# Screening crystals that contain iron for a target maximum atomic spin moment

Which of 10 crystals that contain iron reaches a maximum atomic spin moment of 2.7 μB, within 0.1 μB? We compute candidates one by one using PBEsol in CP2K. We take structures that were relaxed beforehand with r2SCAN, not with the method of these calculations.

For each candidate, the density of states near the Fermi level is already known from earlier calculations. The table collects these values.

```
candidate           DOS within 0.2 eV of the Fermi level (states/eV per atom)
Ba2NbFeO6 (P4/mmm)                                                       0.23
BaYFe2O5 (P4/mmm)                                                        0.43
Ba2TaFeO6 (P4/mmm)                                                       0.21
MnFe3Co2 (P-3m1)                                                         0.73
TiFeO3 (R-3)                                                             0.36
Fe7Co (Fm-3m)                                                            1.13
Sr2NbFeO6 (P4/mmm)                                                       0.25
FePd (CsCl type)                                                         1.40
MnFeNi3Pd3 (Pmmm)                                                        0.65
NaFeO2 (R-3m)                                                            0.26
```

For crystals that contain iron, earlier results link a higher density of states near the Fermi level to a smaller maximum atomic spin moment in most cases. That guides which candidate comes next.

The calculation for Sr2NbFeO6, our first pick, gives 3.6 μB. We need a lower value and turn to MnFe3Co2, with a higher density of states near the Fermi level of 0.73 states/eV per atom. It returns 2.7 μB. That settles it. This crystal is the one sought, found after two runs.